In this exercise we look for the pressure at which PbTiO3 (P4mm) has a mean nearest-neighbour distance of 2.0374 Å, within 0.0020 Å. The calculations are done with PBE in CP2K 2026.2. Only the settings 0, 4, 8 and 16 GPa are open to calculation, so the search proceeds over this list alone.

Our first run is made at 0 GPa, and it gives 1.9959 Å. The value from the first run, made at an extreme setting, is too low. Because no setting lies further out on that side, the search must turn toward the others, and the next run, with 8 GPa, gives 2.0252 Å. The value moved the right way, though not far enough. A run further on, at 16 GPa, gives 2.0362 Å. That is close enough to 2.0374 Å to meet the tolerance, and the search is therefore finished.